Which of these 15 crystals of three elements comes to a density of 4.9 g/cm³ within 0.3 g/cm³? Candidates are taken one at a time, with LDA calculations in VASP. The mean atomic mass of every candidate is already known and is listed below.

| candidate | mean atomic mass (u) |
|---|---|
| AlCuO2 (R-3m) | 30.6 |
| ScPd2Sn (Heusler) | 94.1 |
| ZrWN2 (Pmm2) | 75.8 |
| Sc2GeTe4 (I-4m2) | 96.1 |
| PbClF (P4/nmm) | 87.2 |
| GaSb7As8 (Pm) | 95.1 |
| CaMg2Te3 (P-3m1) | 78.6 |
| NaInO (P4/mmm) | 51.3 |
| NbAl6Mo (C2/m) | 43.8 |
| ScInCu2 (Heusler) | 71.7 |
| TaNbBi2 (Imm2) | 173.0 |
| ZrV2W3 (Cmmm) | 124.1 |
| LiHgN (half-Heusler) | 73.8 |
| ZrHfO4 (I-4m2) | 55.6 |
| Al4CoNi (R-3m) | 37.6 |

Earlier results for crystals of three elements show that those with a higher mean atomic mass mostly have a higher density, which guides the choice here.

The first candidate is ScPd2Sn, and its density comes out as 9.4 g/cm³. Above target, hence a candidate with a lower mean atomic mass: NbAl6Mo, with 43.8 u, giving 4.9 g/cm³. This is the crystal we were looking for, so the search stops here.